This search targets a lattice parameter a of 3.96 Å, within 0.01 Å, for SbAsTe2S (R3m). The variable is the pressure, and LDA calculations in GPAW 26.7.0 supply each value. We restrict the runs to 0, 1, 2, 3 and 4 GPa, and no intermediate settings are computed.

We begin at 0 GPa and obtain 3.98 Å. The value so far is too high. Since pressure usually shortens the lattice parameters, the search moves to 2 GPa, which gives 3.94 Å. A linear estimate places the target at about 1.0 GPa. Taking the nearest available setting, 1 GPa, we obtain 3.96 Å. The value now falls within the tolerance, which ends the search after three runs.